For SnSiO4 (Cmmm), the strain along [100] under uniaxial stress giving a mean nearest-neighbour distance of 1.8386 Å within 0.0010 Å is located with r2SCAN calculations in VASP. Only -1.6, -0.8, 0, +0.8 and +1.6 % are supported as settings for new runs.

The calculation at 0 % yields 1.8334 Å. It is known that stretching a crystal usually moves its atoms apart. With the current value too low, +1.6 % was therefore chosen next, and 1.8453 Å was obtained. Linear estimation from the last two runs gives about +0.70 %. The run is made at +0.8 %, the closest available, with the result 1.8392 Å. Since the target is reached within the tolerance, the search is complete.